We wish to know the pressure at which the density of Ga4SbN3 (P3m1) comes to 6.07 g/cm³, give or take 0.02 g/cm³. Calculations with GFN1-xTB, carried out in tblite, will settle the question. The calculations can be carried out only at the following settings: 0, 0.5, 1 and 2 GPa.

The opening run is made at 0.5 GPa, and it returns 5.88 g/cm³. As the current value is too low and pressure raises the density, the search moves to 1 GPa. This gives 6.01 g/cm³. The direction was correct but the distance too small, so 2 GPa comes next, giving 6.07 g/cm³. We are within the tolerance, so the search is complete.